Among 11 crystals that contain nitrogen, the one with a density of 8.94 g/cm³, within 0.20 g/cm³, was sought. The density was calculated for one candidate at a time with PBEsol in VASP 6.6.1.

The following table gives the known mean atomic mass of every candidate.

```json
[
  {"candidate": "SiN (Pnnm)", "mean atomic mass (u)": 21.05},
  {"candidate": "Ti3Mo2C2N3 (R3m)", "mean atomic mass (u)": 40.15},
  {"candidate": "MnSiN2 (Pna2_1)", "mean atomic mass (u)": 27.76},
  {"candidate": "ZrMo2CN2 (I4/mmm)", "mean atomic mass (u)": 53.86},
  {"candidate": "Al2InN3 (Immm)", "mean atomic mass (u)": 35.13},
  {"candidate": "Al3In3Sb4N2 (P3m1)", "mean atomic mass (u)": 78.37},
  {"candidate": "LiSiNO (Pca2_1)", "mean atomic mass (u)": 16.26},
  {"candidate": "Zr2HfTi2N5 (R3m)", "mean atomic mass (u)": 52.67},
  {"candidate": "Hf2TiN3 (C2/m)", "mean atomic mass (u)": 74.48},
  {"candidate": "Na3Sc3Ga2N6 (P-6)", "mean atomic mass (u)": 30.52},
  {"candidate": "ScAlIn2N4 (I-4m2)", "mean atomic mass (u)": 44.70}
]
```

The selection was guided by earlier results for crystals that contain nitrogen, in which a higher mean atomic mass is mostly accompanied by a higher density.

The first candidate is LiSiNO, whose density was calculated as 2.75 g/cm³.

Too low a result led to the choice of a crystal with a higher mean atomic mass, namely ZrMo2CN2 (53.86 u), which yielded 8.33 g/cm³.

This result is too low, so a candidate with a higher mean atomic mass was taken next: Hf2TiN3, with a mean atomic mass of 74.48 u. It gave 11.51 g/cm³.

The search for a crystal with a target of 8.94 g/cm³ ended without success. It was inferred from the results and from the guiding rule that the mean atomic mass of such a crystal should lie between 53.86 u and 74.48 u. No untried candidate was available in this range, and the closest result recorded was ZrMo2CN2's, at 8.33 g/cm³.